**Which share of Al replaced by Zn brings the lattice parameter c of AlN (wurtzite) to a set value?**

We look for the share of Al replaced by Zn that brings the lattice parameter c of AlN (wurtzite) to 5.1549 Å, with a tolerance of 0.0060 Å. Each run uses MACE-MPA-0 in MACE. Only the settings 0, 5.56, 12.5 and 25 % are available for runs.

The first run, at 0 %, gives 5.0258 Å. The first value is too low, and the setting behind it already lies at the edge of the range. The remaining candidates all lie on one side, and 12.5 % comes next. It yields 5.0511 Å. The result approaches the target without reaching it, so 25 % comes next and gives 5.1515 Å. The run at 25 % gives 5.1515 Å, close enough to 5.1549 Å. You stop here after three runs.

The table below lists every run described above, in the order in which they were made.

```
share replaced (%),c (Å)
0,5.0258
12.5,5.0511
25,5.1515
```